Tuning the density of states near the Fermi level of Al2CuRu (Cmme) by strain along [100] under uniaxial stress

The density of states near the Fermi level of Al2CuRu (Cmme) is to reach 0.507 states/eV per atom, within 0.003 states/eV per atom, by a suitable choice of strain along [100] under uniaxial stress. Calculations with PBEsol in VASP find it. The available settings are limited to -2.4, -1.2, 0, +1.2 and +2.4 %.

Start at 0 %: the result is 0.479 states/eV per atom.

This is too low, and one run cannot show which way to go, so a second run is made at +2.4 %. It gives 0.515 states/eV per atom.

Between 0 % and +2.4 % the result crosses the target, so the next setting is +1.2 %. It gives 0.498 states/eV per atom.

The search ends without a match: +1.2 % and +2.4 % are neighbouring settings whose results bracket 0.507 states/eV per atom, yet both miss the tolerance. Closest is +2.4 % (0.515 states/eV per atom). Linear interpolation places 0.507 states/eV per atom at about +1.8 %.